# How to screen crystals of space group I-43m for a target formation energy

This search goes through 11 crystals of space group I-43m to find one with a formation energy of -0.33 eV/atom, within 0.08 eV/atom. The formation energy is calculated with PBE+U in VASP 6.6.1, one candidate at a time.

Since the volume per atom of each candidate was calculated earlier, we can list it right away:

| candidate | volume per atom (Å³) |
|---|---|
| EuMg16Al12 | 20.41 |
| Cr4Co3O6F6 | 14.38 |
| Mn4Zn3O6F6 | 14.54 |
| Na10GdSn12 | 31.30 |
| Eu3Al4Ni4 | 19.45 |
| Mn3Sb4O6F6 | 16.45 |
| Eu6Ag6As17 | 24.64 |
| Mn3Bi4O6F6 | 17.01 |
| Ni3Bi4O6F6 | 15.06 |
| Mn3As4O6F6 | 15.74 |
| Mn3P4O6F6 | 15.23 |

Earlier results for crystals of space group I-43m show that those with a larger volume per atom mostly have a higher formation energy. We can use this to guide the choice. The first candidate is Mn3Sb4O6F6, and its formation energy comes out as -2.32 eV/atom. That falls short, so the next candidate is Eu6Ag6As17, with a larger volume per atom of 24.64 Å³. Its result is -0.44 eV/atom. Because the result is too low, we choose Na10GdSn12, whose volume per atom of 31.30 Å³ is larger. Its result is -0.27 eV/atom. That value is close enough to the target of -0.33 eV/atom, and this crystal is the one the search was after. It took three runs.